**Which of the crystals of 5 elements has the wanted bulk modulus**

The task is to find, among 14 crystals of 5 elements, one with a bulk modulus of 141 GPa, give or take 6 GPa. Each candidate is calculated in turn with PET-OMAD-S in UPET 0.3.1. Each candidate's mean nearest-neighbour distance is already known from past calculations. The table gathers them in one place.

\begin{tabular}{lr}
\hline
candidate & mean nearest-neighbour distance (Å) \\
\hline
Ga3In3Sb2AsP3 (Cm) & 2.48 \\
Ta4NbWC2N4 (Imm2) & 2.08 \\
Zr4HfTi2NbSi8 (Pm) & 2.54 \\
Zn2CdHg5Se4S4 (Amm2) & 2.47 \\
HfSi2Ge2SnN8 (P1) & 1.80 \\
Zn5CdTe2Se3S (Cm) & 2.45 \\
YScAl2Ga4N8 (I-4m2) & 1.95 \\
B12BiSb2As3P6 (Pm) & 2.03 \\
Zn2Cd2HgSe3S2 (Cm) & 2.45 \\
Li4Sc2TaNbS8 (C2/m) & 2.51 \\
Sc2V2AlGaAs2 (P2\_1) & 2.55 \\
Al2GaIn2Sb4As (C2) & 2.64 \\
Mg2Cd2P2BrCl (C2) & 2.46 \\
K4Na4Si3GeAs8 (C2) & 2.72 \\
\hline
\end{tabular}

The choice of candidates draws on a trend seen in crystals of 5 elements. There, a larger mean nearest-neighbour distance mostly goes with a lower bulk modulus.

First up is Al2GaIn2Sb4As, with a result of 49 GPa. The result falls short. We turn to a crystal with a smaller mean nearest-neighbour distance: Zn5CdTe2Se3S, at 2.45 Å. Its result is 56 GPa. The result is too low. The next pick is B12BiSb2As3P6, with a smaller mean nearest-neighbour distance of 2.03 Å. It returns 136 GPa. That result is close enough to the target of 141 GPa. The search ends with this crystal.